**A wanted effective hole mass and where to find it among crystals that contain gallium**

In this example we search 10 crystals that contain gallium for an effective hole mass of 0.351 mₑ, allowing 0.020 mₑ, and we calculate the effective hole mass of one candidate at a time with PBEsol in GPAW 26.7.0.

Before starting, we list the band gap of each candidate, which is known from earlier calculations.

| candidate | band gap (eV) |
|---|---|
| CsGaCl3 (Fm-3m) | 1.23 |
| NaGaSe2 (I-42d) | 1.74 |
| Li4Al2Ga2Te5Se3 (P1) | 1.87 |
| Al2GaSbAs2 (Imm2) | 1.00 |
| GaIn3S6 (R3) | 0.41 |
| Al3Ga4As7 (P1) | 1.03 |
| LiGa2AgSe4 (I-4) | 1.18 |
| AlGa3In2P6 (Cm) | 1.18 |
| Al2GaInO6 (R3) | 3.10 |
| AlGaInAs3 (Cm) | 0.54 |

Among crystals that contain gallium, a larger band gap has mostly gone together with a larger effective hole mass in earlier results. We use this trend to decide which candidate to try next.

1. We start with Li4Al2Ga2Te5Se3, whose effective hole mass comes out as 0.420 mₑ.
2. Since the result is too high, CsGaCl3 comes next. Its band gap of 1.23 eV is smaller. The calculation gives 0.645 mₑ.
3. Contrary to the rule of thumb, CsGaCl3 took us further from the target, which shows that the band gap does not decide everything. The search goes on. As the last result is too high, we pick Al3Ga4As7, whose band gap of 1.03 eV is smaller, and find 0.144 mₑ.
4. Since the value is too low, the search turns to a larger band gap, choosing LiGa2AgSe4 (1.18 eV). It gives 0.362 mₑ.

The result lies close enough to the target of 0.351 mₑ, and this crystal is therefore the one sought.